Single layers screened for a given ionisation energy

We searched 9 single layers for one with an ionisation energy of 5.48 eV, within 0.20 eV, calculating the ionisation energy of each candidate in turn with HSE06 in VASP. The calculations started from crystal structures that had been relaxed with PBEsol.

The table below gives the band gap for each candidate, taken from calculations made earlier.

| candidate | band gap (eV) |
|---|---|
| Cs2O | 1.39 |
| Pt3Te2Se4 | 1.63 |
| WMo3S8 | 2.31 |
| MgBr2 | 6.11 |
| Cr3CoS4Br4 | 1.04 |
| Ge4Te3S | 0.91 |
| BiSb3S6 | 1.25 |
| CaZnCl4 | 5.86 |
| MgCl2 | 7.52 |

For single layers, earlier results had shown that the band gap and the ionisation energy mostly rose together, with a larger band gap giving a higher ionisation energy. We relied on this when choosing. The first candidate was MgBr2, whose ionisation energy came out at 8.18 eV. The result was above the target, and we moved to a smaller band gap with WMo3S8 (2.31 eV), which gave 6.25 eV. Since the value was too high, the next candidate had a smaller band gap. This was Cs2O, with a band gap of 1.39 eV, and it gave 2.48 eV. Drawing a straight line through the last two results gave a band gap of about 2.12 eV for the target. We chose Pt3Te2Se4, whose band gap of 1.63 eV was nearest among those left, and obtained 5.72 eV. At this point the search was ended. The results gathered over four runs and the rule behind the search indicated a band gap between 1.39 eV and 1.63 eV for the wanted crystal, but no candidate that had not yet been tried lay there. The closest value recorded was 5.72 eV, found for Pt3Te2Se4.